Screening crystals of space group P6_222 for a target formation energy

Suppose a formation energy of -3.4627 eV/atom is required, within 0.1000 eV/atom. Which of 11 crystals of space group P6_222 provides it? We calculate candidates one at a time, using GPAW 26.7.0 with r2SCAN. The mean nearest-neighbour distance of each candidate is known from earlier calculations and is listed in the table below.

| candidate | mean nearest-neighbour distance (Å) |
|---|---|
| NbSi2 | 2.578 |
| SiSe2 | 2.300 |
| CrSi2 | 2.456 |
| TaGe2 | 2.660 |
| SiO2 | 1.617 |
| WSi2 | 2.566 |
| TiO2 | 1.811 |
| TaSi2 | 2.570 |
| GeO2 | 1.740 |
| NbGe2 | 2.666 |
| BeF2 | 1.558 |

Since earlier results for crystals of space group P6_222 show that a larger mean nearest-neighbour distance mostly comes with a higher formation energy, the mean nearest-neighbour distance serves as a guide.

We begin with NbSi2 and obtain -0.5348 eV/atom. To bring the result down, the search picks a crystal with a smaller mean nearest-neighbour distance: BeF2 (1.558 Å). It gives -3.4378 eV/atom. Here we have found the crystal in question, and no further run is needed.